Search for a target band gap among crystals of space group P3m1

Which of 12 crystals of space group P3m1 has a band gap of 3.2 eV, to within 0.1 eV? The band gap is obtained candidate by candidate from G0W0@LDA calculations in ABINIT. Before these calculations, the structures had been relaxed using PBEsol. The candidates and their previously known mean atomic mass are as follows.

```json
[
  {"candidate": "ScGaN2", "mean atomic mass (u)": 35.7},
  {"candidate": "SrGaGeH", "mean atomic mass (u)": 57.7},
  {"candidate": "ScCuS2", "mean atomic mass (u)": 43.2},
  {"candidate": "Al2GaAs2P", "mean atomic mass (u)": 50.8},
  {"candidate": "YAlGaN3", "mean atomic mass (u)": 37.9},
  {"candidate": "Al2GaSb3", "mean atomic mass (u)": 81.5},
  {"candidate": "Zn2TeSe", "mean atomic mass (u)": 84.3},
  {"candidate": "MgHgTe2", "mean atomic mass (u)": 120.0},
  {"candidate": "ZnCd2SeS2", "mean atomic mass (u)": 72.2},
  {"candidate": "SrAlGeH", "mean atomic mass (u)": 47.1},
  {"candidate": "AlGaInN3", "mean atomic mass (u)": 42.3},
  {"candidate": "Zn3SeS2", "mean atomic mass (u)": 56.5}
]
```

Earlier results for crystals of space group P3m1 show that those with a higher mean atomic mass mostly have a smaller band gap. This trend guides the choice of candidates.

1. The first candidate is Zn3SeS2, with a band gap of 2.4 eV.
2. The value lies below the target. The search therefore moves to YAlGaN3, with a lower mean atomic mass of 37.9 u, and obtains 2.7 eV.
3. Since the result is too low, ScGaN2 is chosen next for its lower mean atomic mass (35.7 u). Its calculation yields 3.2 eV.

The result matches the target of 3.2 eV within the tolerance, so this is the crystal that was looked for.